Which of 11 crystals that contain lithium has an effective electron mass of 0.100 mₑ, within 0.020 mₑ? We calculate the effective electron mass for one candidate at a time, with LDA in FLEUR. The geometries are those relaxed with PBE, not with the method used for the values. The table below shows the minimum direct gap for each candidate, taken from earlier calculations.

| candidate | structure | minimum direct gap (eV) |
|---|---|---|
| Li3LaAsP | P3m1 | 0.84 |
| LiTa2AgO6 | Cmmm | 1.57 |
| Li3LaSbP | P3m1 | 0.95 |
| LiSbO2 | R-3m | 1.14 |
| RbLiCu2Te2 | P-3m1 | 0.51 |
| Li4SeS | R-3m | 3.37 |
| LiBiO2 | R-3m | 1.37 |
| LiYSO | P3m1 | 2.34 |
| LiAsO2 | R-3m | 1.59 |
| LiYSeO | P3m1 | 1.58 |
| NaLi3H4 | Pmmm | 3.16 |

Earlier data on crystals that contain lithium show a trend. Those with a larger minimum direct gap mostly also have a larger effective electron mass. We let this trend guide the search.

Li3LaSbP goes first. It gives 0.362 mₑ.

The result lies above the target. The next candidate needs a smaller minimum direct gap. We take RbLiCu2Te2 (0.51 eV) and get 0.095 mₑ.

So this crystal is the one we want. The search ends.